The aim is to find the share of Mn replaced by V at which the lattice parameter c of Mn2AlB2 (Cmmm) reaches 2.988 Å, within 0.010 Å. Calculations with r2SCAN in VASP are used. Results can be obtained for 0, 25, 50, 75 and 100 %, but not for intermediate or other settings.

At 0 %, the first run yields 2.812 Å.

With the value of the first run too low at the extreme setting, the search can proceed in one direction only. It continues with 50 %, giving 2.940 Å.

By linear estimate from the last two runs, the target lies at about 69 %. The run at 75 %, the nearest setting available, gives 2.990 Å.

With the target of 2.988 Å met within tolerance, no further run is needed. The search took three runs.